**Adjusting the pressure to set the minimum direct gap of GaAlAs2 (R3m)**

Using PBE0@PBE in GPAW 26.7.0, we look for the pressure that gives GaAlAs2 (R3m) a minimum direct gap of 2.417 eV, within 0.009 eV. All crystal structures were first relaxed with a different method, namely r2SCAN, and then used in these calculations. Only a discrete set of settings can be examined here, namely 0, 0.5, 1, 1.5 and 2 GPa.

We begin at 0 GPa and obtain 2.237 eV.

The first run used a setting at one end of the available range, and its value came out too low. Only the settings on one side of it therefore remain, and the next is 0.5 GPa, which gives 2.284 eV.

The last two runs, joined by a straight line, point to roughly 1.91 GPa. At 2 GPa, the nearest available setting, the result is 2.420 eV.

This lies within the tolerance of the target, so the search ends after three runs.

For reference, the runs are gathered below in the sequence in which they were performed.

| pressure (GPa) | minimum direct gap (eV) |
|---|---|
| 0 | 2.237 |
| 0.5 | 2.284 |
| 2 | 2.420 |